Using LDA in CP2K 2026.2, candidates among 13 crystals of four elements are calculated one by one until one has an effective hole mass within 0.05 mₑ of 1.19 mₑ.

Known band gaps of the candidates, from earlier calculations, are listed below.

```
candidate,structure,band gap (eV)
LaAl2BiO6,P4_2/mcm,2.735
NaY2FeO6,R-3,0.760
Al6Sb3As2P,Pm,0.646
Ca6As2PI3,C2/m,1.384
Al5InSb4As2,Cm,0.576
AlGa2SbP2,Imm2,0.706
GaInSeS,P6_3mc,0.735
LaYGa2O6,R32,3.892
Ti2BrN2Cl,Pmm2,0.494
In4SiSnO10,Amm2,1.253
Al2GaIn2P5,Cm,1.443
MgAg2GeSe4,I-4,0.336
Al4SbAs2P,P3m1,0.584
```

Guide for the choice: in earlier results for crystals of four elements, the effective hole mass is mostly larger where the band gap is larger.

For Al4SbAs2P, the first candidate, the calculation gives 0.28 mₑ. Below the target: a larger band gap is needed, and Al2GaIn2P5, at 1.443 eV, gives 0.25 mₑ. Against the rule of thumb, Al2GaIn2P5 moved the value away from the target. The band gap alone does not decide, and the search goes on. To bring the value up, LaAl2BiO6 is taken next, since its band gap is larger (2.735 eV). The result is 1.21 mₑ. That matches the target of 1.19 mₑ, and the search stops after three runs.